## Screening crystals that contain titanium by density of states near the Fermi level

Which of 9 crystals that contain titanium reaches a density of states near the Fermi level of 0.687 states/eV per atom, within 0.010 states/eV per atom? We answer by computing candidates in turn with rVV10 in Quantum ESPRESSO. The geometries come from an earlier relaxation with PBEsol. The following table gives the known mean atomic mass for all candidates.

```
candidate  structure  mean atomic mass (u)
TiNbMoN3        P3m1                    46
TiTe       NiAs type                    88
TiS        NiAs type                    40
ZrHfTiN3        Imm2                    60
Ti3Sn           Cmcm                    66
Ti2CN           R-3m                    30
TiSi            Pnma                    38
HfTiN           Cmmm                    80
HfTiSi4         F222                    56
```

The choice of candidates follows a trend in earlier results for crystals that contain titanium. There, a higher mean atomic mass mostly comes with a higher density of states near the Fermi level.

We compute TiS first and obtain 0.565 states/eV per atom. The result is too low. We therefore pick a crystal with a higher mean atomic mass: HfTiSi4, at 56 u. It gives 0.343 states/eV per atom. HfTiSi4 does not follow the trend. Its result moves away from the target, so the mean atomic mass is not the sole guide. The search goes on. Since the value is below the target, we try HfTiN, with a higher mean atomic mass of 80 u. This gives 0.446 states/eV per atom. Since the value is below the target, we try TiTe, with a higher mean atomic mass of 88 u. This gives 0.685 states/eV per atom. The search is complete after four runs, as this crystal meets the target within the tolerance.